## Finding the biaxial strain in the (001) plane that gives Si3Ge4Sn (Amm2) a target volume per atom

The question here is at which biaxial strain in the (001) plane the volume per atom of Si3Ge4Sn (Amm2) reaches 23.408 Å³, within 0.040 Å³, and we answer it with PET-OMAD-S calculations in UPET 0.3.1. Runs are only possible at the following settings: -1.2, 0, +1.2 and +2.4 %.

The search begins at -1.2 %, where the value is 22.614 Å³. Our current value is too low. Physics points the way here: stretching a crystal usually gives it more volume. Following that, we moved to 0 % and obtained 22.896 Å³. A linear estimate based on the last two runs suggests about +2.2 %, so the next run is at +2.4 %, which comes out at 23.420 Å³. The result is within the tolerance, which completes the search after three runs.

Taken together, the calculations above make up the following sequence of runs.

```json
[
  {"strain (%)": -1.2, "volume per atom (Å³)": 22.614},
  {"strain (%)": 0, "volume per atom (Å³)": 22.896},
  {"strain (%)": 2.4, "volume per atom (Å³)": 23.420}
]
```